This section determines the pressure at which the density of CoRh (R-3m) equals 11.01 g/cm³ to within 0.01 g/cm³, using PBEsol calculations in Quantum ESPRESSO. Within the present scheme, calculations are possible exclusively at 0, 1.5, 3 and 4.5 GPa.

The first run, at 0 GPa, gives 10.95 g/cm³.

The current value is too low. It is known that pressure raises the density. The search therefore moves to 1.5 GPa, which yields 11.01 g/cm³. The target, 11.01 g/cm³, is thus reached within the tolerance after two runs.